Tuning the mean nearest-neighbour distance of Ti3Ta5C4 (P3m1) by varying the biaxial strain in the (0001) plane

Using PBE in GPAW, we searched for the biaxial strain in the (0001) plane at which Ti3Ta5C4 (P3m1) has a mean nearest-neighbour distance of 2.273 Å, within 0.002 Å. Only -3, -2, -1 and 0 % are available as settings for the runs.

At 0 %, the result is 2.295 Å.
It is known that stretching a crystal usually moves its atoms apart. The result so far was too high, so the next setting was -2 %. This gave 2.280 Å.
A straight line through the last two runs points to about -2.9 %. The run at -3 %, the nearest setting, gives 2.268 Å.
No available setting reaches 2.273 Å within the tolerance. The two neighbouring settings -3 % and -2 % give results on either side of it. Of these, -3 % is closer, with 2.268 Å. Linear interpolation places the target at about -2.6 %.